The task is to find the strain along [001] under uniaxial stress at which the transverse strain of Ga3AsP2 (Imm2) reaches 0.8 %, within 0.1 %. GFN1-xTB calculations in tblite 0.8.0 provide the answer. The setup permits calculations at -2.4, -1.2, +1.2 and +2.4 % and at no other settings.

A first calculation at −1.2 % returns 0.4 %. The current result is too low, and a crystal that is stretched in one direction usually shrinks across it. The search therefore tries −2.4 % next and obtains 0.8 %. This is close enough to 0.8 % to meet the tolerance, so no further runs follow.